# Locating the strain along [0001] under uniaxial stress at which CdS (wurtzite) reaches a set mean nearest-neighbour distance

Using the unnamed code with r2SCAN, we vary the strain along [0001] under uniaxial stress for CdS (wurtzite) until its mean nearest-neighbour distance comes to 2.5490 Å, within 0.0004 Å. The available runs cover -2, -1, 0, +1 and +2 % and no other settings.

A first run at 0 % yields 2.5443 Å. So far the result is too low. It is known that stretching a crystal usually moves its atoms apart. This points to +2 % as the next setting, which yields 2.5489 Å. This is within the tolerance, so the search stops here.